**Tuning the band gap of PtSeS (single layer) by biaxial strain in its plane**

To determine the biaxial strain in its plane that gives PtSeS (single layer) a band gap of 1.543 eV (within 0.002 eV), I performed calculations with PBEsol in VASP 6.6.1. Calculations are available only at the following settings: -2, -1, 0, +1 and +2 %.

The run at 0 %, with which I began, gives 1.517 eV. Being below the target, this result calls for a second run to establish the direction. At +2 % I obtain 1.382 eV. I reversed course and ran at -2 %, on the other side, because the previous step had gone the wrong way. The result there is 1.543 eV. This lies within the tolerance of the target, so I end the search here, after three runs.

All of the runs discussed so far appear in the table that follows, in the order in which I performed them.

```
strain (%)  band gap (eV)
0                   1.517
2                   1.382
-2                  1.543
```